Among 13 crystals of space group P6mm, I search for a density of 3.647 g/cm³ within 0.200 g/cm³, using PBE in VASP 6.6.1 for one candidate after another. For all candidates, the mean atomic mass is known in advance:

| candidate | mean atomic mass (u) |
|---|---|
| Sc2NF3 | 26.82 |
| IrRuSi3 | 75.51 |
| WC3 | 54.97 |
| PbI3 | 146.98 |
| Rb3NbS3 | 63.64 |
| K2H5 | 11.89 |
| Ca2Ta3O | 106.50 |
| ZrTi2B3 | 36.56 |
| Cd3TeSe2 | 103.80 |
| B2P3 | 22.91 |
| Zr3NbTe2 | 103.63 |
| Ta3B2N | 96.41 |
| BiTe | 168.29 |

I chose candidates with this in mind: among crystals of space group P6mm, earlier results show that the density is mostly higher where the mean atomic mass is higher. K2H5 comes first, and its density is 0.677 g/cm³. That is too low, so I take a crystal with a higher mean atomic mass next: Rb3NbS3, with 63.64 u. It gives 3.758 g/cm³. This is the crystal I was looking for.